Finding the share of Se replaced by S that gives HfSe2 (single layer) a chosen mean nearest-neighbour distance

Aim of this experiment: find the share of Se replaced by S that brings the mean nearest-neighbour distance of HfSe2 (single layer) to 2.654 Å (tolerance 0.006 Å). Method: PET-OMAD-S, as implemented in UPET. No settings other than 0, 25, 62.5, 87.5 and 100 % can be used for a run.

We begin with 87.5 %, which yields 2.538 Å. Too low. To learn the direction, we make a second run at 62.5 %, which yields 2.558 Å. The direction was right, but the step was too short. The next run is at 0 %, further on. It gives 2.658 Å. With this, the target of 2.654 Å is met within the tolerance, and the search stops.